### TaNbBi2O8 (Pm): adjusting strain along [100] under uniaxial stress to reach a chosen minimum direct gap

We look for the strain along [100] under uniaxial stress that gives TaNbBi2O8 (Pm) a minimum direct gap of 2.56 eV, to within 0.01 eV, using PBEsol in VASP. We can run the calculations only at -3, -1.5, 0, +1.5 and +3 %.

First run at 0 %: 2.52 eV.

Below target, direction unknown. Second run at +1.5 %: 2.56 eV. The result falls within the tolerance, and the search ends.